The task is to find, among 12 crystals that contain lithium, one whose formation energy equals -0.3716 eV/atom within 0.0600 eV/atom. Each candidate is calculated in turn with Quantum ESPRESSO at the PBE level.

The volume per atom of each candidate is known from earlier calculations and is listed in the following table.

```
candidate         volume per atom (Å³)
Li2Be2SiS (P4mm)                13.623
Li3V2SbO6 (C2/m)                10.475
Na2LiOs2O6 (R-3)                11.244
LiNO2 (Imm2)                    10.719
LiFeO2 (R3m)                     9.693
Li3Sb (P6_3/mmc)                19.732
Li6CS (P-6m2)                   12.268
Li4MoO4 (I4/m)                  10.523
NaLiNbO2 (P3m1)                 12.960
LiAgO (P6_3/mmc)                11.698
LiTaO3 (Amm2)                   12.479
LiBeBi (P4/nmm)                 19.181
```

Among crystals that contain lithium, those with a larger volume per atom have mostly been found to have a higher formation energy as well. The choice is guided accordingly. The first crystal calculated is Na2LiOs2O6, with a formation energy of -1.2716 eV/atom. The value falls short of the target. Next, Li2Be2SiS is chosen for its larger volume per atom (13.623 Å³), and -0.3888 eV/atom is obtained. The search is ended here, since this crystal is the one sought. It was found after two runs.